The question was at which biaxial strain in the (001) plane the Young's modulus of CaSe (rock salt) came to 89.95 GPa, within 0.70 GPa. This was answered by PBEsol calculations in Quantum ESPRESSO 7.5. Settings available for the runs: -1.2, 0, +1.2 and +2.4 %. Nothing in between could be run.

The first run, at 0 %, gave 86.02 GPa. Since the value was too low and one run gave no direction, the next run was placed at +2.4 %. Result: 76.98 GPa. The last two results, joined by a straight line, put the target near -1.0 %. The next run was at -1.2 %, the closest available, and gave 90.39 GPa. That met the target within the tolerance. The search was closed after three runs.